**Biaxial strain in the (001) plane needed for a chosen volume per atom in Sr2NbRuO6 (P4/mmm)**

The aim here is to find the biaxial strain in the (001) plane at which Sr2NbRuO6 (P4/mmm) has a volume per atom of 13.0 Å³, to within 0.1 Å³. The runs were done with PBE in VASP. Calculations are available only at the following settings: -4.5, -3, -1.5 and 0 %.

The search begins at -3 %, which gives 12.4 Å³.
The value so far is too low. Since stretching a crystal usually gives it more volume, the next setting to try is 0 %, which gives 13.0 Å³.
That is close enough to the target of 13.0 Å³, and the search ends.